# Screening crystals that contain indium by minimum direct gap

Which of 16 crystals that contain indium has a minimum direct gap of 2.00 eV, within 0.07 eV? Each candidate is calculated in turn. The calculations use vdW-DF-C09 in SIESTA 5.4.2. The table below shows the volume per atom for each candidate. These values come from earlier calculations.

| candidate | volume per atom (Å³) |
|---|---|
| GaInN2 (P3m1) | 13.759 |
| InP (wurtzite) | 26.041 |
| GaInCu2O4 (P-3m1) | 12.472 |
| NbInSi2O8 (I-4m2) | 10.740 |
| In6AsP5 (P3m1) | 26.489 |
| ZnIn2O4 (spinel) | 12.932 |
| GaInAsP (Pmm2) | 24.627 |
| InP (zinc blende) | 25.967 |
| Al7InAs3P5 (Cm) | 22.402 |
| YIn2N3 (Immm) | 13.428 |
| In2O3 (P-3m1) | 12.533 |
| In4Te2SeS (P3m1) | 31.570 |
| In2MoO6 (P-31m) | 11.973 |
| AlIn3As4 (P-43m) | 27.302 |
| ScInCu2O4 (P2/m) | 13.294 |
| YSc2In2N5 (I4mm) | 12.633 |

Earlier results for crystals that contain indium show a trend. Those with a larger volume per atom mostly have a smaller minimum direct gap. This guides the choice. The rule applies only to crystals that contain indium.

GaInCu2O4 is calculated first. Its minimum direct gap is 0.88 eV. This lies below the target. The search moves to a smaller volume per atom. The candidate is NbInSi2O8 (10.740 Å³), and it gives 3.07 eV. Drawn straight through the last two results, the line meets the target near 11.586 Å³ in volume per atom. In2MoO6 comes nearest of the rest, at 11.973 Å³. The value is 1.97 eV. It matches the target of 2.00 eV. The search stops after three runs.